Finding the thickness of a film with (11-20) faces at which MgZnTe2 (P3m1) reaches a target minimum direct gap

I looked for the thickness of a film with (11-20) faces that brings the minimum direct gap of MgZnTe2 (P3m1) to 1.887 eV, within 0.020 eV, using PBE in Quantum ESPRESSO and trying one setting after another. I should add that I can only run the calculations at 6.7, 8.9, 11.2 and 13.4 Å and at nothing in between.

At 8.9 Å, the first calculation came out at 2.176 eV. It was too high, and without a second point I had no idea which way to go, so I ran 11.2 Å as well, giving 2.009 eV.

Since the last step helped but did not go far enough, I pushed on to 13.4 Å, where the result was 1.896 eV. Since this lies within the tolerance, the search was complete after three runs.